At which thickness of a film with (001) faces does the mean nearest-neighbour distance of SrCO3 (Pnma) reach 1.551 Å, within 0.001 Å? This is determined by calculations with MACE-MPA-0 in MACE 0.3.16. No settings other than 4.3, 8.5, 12.8 and 17 Å were considered in the calculations.

The first run, at 4.3 Å, gives 1.535 Å.
The extreme setting used first gave too low a value. Consequently, only the settings on one side were left to be tried, and the run with 8.5 Å followed, yielding 1.545 Å.
Continuing in the same direction, a run at 12.8 Å is made, as the last step fell short. It yields 1.551 Å.
With 1.551 Å at 12.8 Å, the target is reached. The search required three runs.

In the table below, the runs described above are given in chronological order.

| thickness (Å) | mean nearest-neighbour distance (Å) |
|---|---|
| 4.3 | 1.535 |
| 8.5 | 1.545 |
| 12.8 | 1.551 |